# Identifying a crystal with the required band gap from among crystals of space group P3m1

This memo sets out a search among 8 crystals of space group P3m1 for a band gap of 1.608 eV within 0.100 eV, calculating one candidate at a time with WC in Quantum ESPRESSO. Before these calculations, all structures had been relaxed using PBEsol. Known values of mean atomic mass for the candidates are as follows.

| candidate | mean atomic mass (u) |
|---|---|
| Ge2PbC3 | 64.7 |
| HgSnS2 | 95.9 |
| LaScO3 | 46.4 |
| YScO3 | 36.4 |
| Si2PbC3 | 49.9 |
| Sn2PbC3 | 80.1 |
| SiGe | 50.4 |
| MgZnO2 | 30.4 |

In crystals of space group P3m1, earlier calculations show the band gap tending to be smaller when the mean atomic mass is higher. Candidates are chosen with this in mind. We began with Ge2PbC3, which gives 0.692 eV. Next comes SiGe, chosen for its lower mean atomic mass of 50.4 u because the last result was too low, and it yields 0.227 eV. SiGe departs from the rule of thumb, its result lying further from the target, so the mean atomic mass alone is an imperfect guide. Next comes MgZnO2, chosen for its lower mean atomic mass of 30.4 u because the last result was too low, and it yields 1.675 eV. The result lies within tolerance of the target of 1.608 eV, so the search closes with this crystal.